The aim here is to find the pressure at which Cu5AuSn6 (P-3m1) has a mean nearest-neighbour distance of 2.5886 Å, within 0.0060 Å. The mean nearest-neighbour distance was calculated with SevenNet-l3i5 in SevenNet 0.13.0. Runs could be performed only at 0, 2, 4 and 8 GPa.

Starting at 0 GPa, we obtain 2.6430 Å. Our value is too high. We know that pressure usually brings the atoms closer together, so the next setting to try is 4 GPa, and it yields 2.6025 Å. The last step went in the right direction but not far enough, so the next run goes further, to 8 GPa. It gives 2.5711 Å. None of the settings reaches the target of 2.5886 Å within the tolerance. It lies between the results for the neighbours 4 GPa and 8 GPa. Of these, 4 GPa is closer, giving 2.6025 Å, and a straight line between the two results reaches the target at about 5.8 GPa.